## Search among crystals of space group R3m for a specified value of the minimum direct gap

A minimum direct gap of 2.03 eV, within 0.09 eV, is sought among 11 crystals of space group R3m. For this purpose, the candidates are calculated individually with SIESTA at the revPBE level. The geometries were not relaxed in these calculations but had been optimized earlier with PBEsol. Known values of the mean atomic mass are collected for every candidate in the table below.

\begin{tabular}{lr}
\hline
candidate & mean atomic mass (u) \\
\hline
Zn3AlInO6 & 39 \\
HfGe2N4 & 54 \\
GeTe & 100 \\
SiC & 20 \\
SrCaPt3O8 & 65 \\
Tl3AsSe3 & 132 \\
GaInP2 & 62 \\
ScZnAlO4 & 29 \\
Mg4CdS5 & 37 \\
GaInCdO4 & 52 \\
Mg3AlInO6 & 28 \\
\hline
\end{tabular}

Among crystals of space group R3m, earlier results indicate that the minimum direct gap is mostly smaller where the mean atomic mass is higher. This trend was used in selecting candidates. The calculation for SrCaPt3O8, chosen as the first candidate, gives 0.94 eV. As the value falls short of the target, a candidate with a lower mean atomic mass is chosen, namely Mg3AlInO6 (28 u), which yields 1.92 eV. A linear estimate from the two most recent results points to a mean atomic mass of about 24 u. The nearest remaining candidate is SiC, with 20 u, for which 2.01 eV is obtained. This is within the tolerance of the target, 2.03 eV, and this crystal is therefore identified as the one sought. The search ended after three runs.